**A chosen elastic constant C12 sought among elemental crystals**

Among 13 elemental crystals, one with an elastic constant C12 of 27.0 GPa, within 6.0 GPa, was to be found. Candidates were calculated one at a time with PBE in VASP 6.6.1.

From earlier calculations, the following values of volume per atom are available for the candidates:

| candidate | structure | volume per atom (Å³) |
|---|---|---|
| Mg | bcc | 22.80 |
| Pd | bcc | 15.44 |
| Mn | fcc | 10.67 |
| Cd | fcc | 23.14 |
| Bi | Pm-3m | 35.18 |
| Pm | fcc | 34.49 |
| Ni | fcc | 10.90 |
| Ta | bcc | 18.28 |
| La | fcc | 36.80 |
| Ti | fcc | 17.35 |
| Au | bcc | 18.01 |
| In | hcp | 27.66 |
| C | P6_3/mmc | 5.71 |

For elemental crystals, a larger volume per atom has been found in earlier results to go mostly with a lower elastic constant C12. The choice was guided by this.

A value of 172.7 GPa was obtained for Pd, the first candidate. Too high a result was obtained, and the next candidate, Bi, was picked for its larger volume per atom of 35.18 Å³. Its result is 9.3 GPa. The last two results, joined by a straight line, reach the target at a volume per atom of about 33.04 Å³. The candidate nearest to this, Pm (34.49 Å³), gave 27.0 GPa. This crystal is therefore the one that was looked for, and the search was ended there.